### Which pressure gives Cs2PbO3 (Cmc2_1) the volume per atom we want

What pressure puts the volume per atom of Cs2PbO3 (Cmc2_1) at 20.1 Å³? Within 0.1 Å³ is good enough. We try settings one by one with PBEsol+D3 in SIESTA. We can't pick any setting we like. We can run at 0, 1, 2 and 4 GPa, and only there.

Start with 0 GPa. It comes out at 21.5 Å³. The last value was too high. We know pressure lowers the volume per atom. That tells us the side to search. 2 GPa is next, and it gives 20.7 Å³. Put a straight line through those two points. The target sits at roughly 3.5 GPa. We run 4 GPa, the nearest setting, and get 20.1 Å³. That is inside the tolerance. We end the search after three runs.